Crystals of space group I-4m2 that contain nitrogen: screening by shear modulus

Search among 10 crystals of space group I-4m2 that contain nitrogen for a shear modulus of 163.5 GPa, tolerance 5.0 GPa. Each candidate run separately with PET-OMAD-S in UPET. Formation energy of the candidates, from earlier calculations:

```
candidate   formation energy (eV/atom)
TiNbCN                          -1.228
Ti2Mo2CN                        -0.699
AlIn2Sb2N                        0.138
Al3PN2                          -0.959
Al2InAs2N                       -0.354
ZrHfCN                          -1.539
Hf4CN2                          -1.448
Sc2AlGa2N5                      -1.165
YGa2N3                          -0.799
AlGa2In2N5                      -0.499
```

Earlier results on crystals of space group I-4m2 that contain nitrogen: as the formation energy rises, the shear modulus mostly falls. A higher formation energy usually means a lower shear modulus. This guides which candidate to try. Began with Al3PN2, which gives 68.2 GPa. Under target, so lower formation energy next. Candidate ZrHfCN, formation energy -1.539 eV/atom. Result: 161.2 GPa. This is the one. We stop here.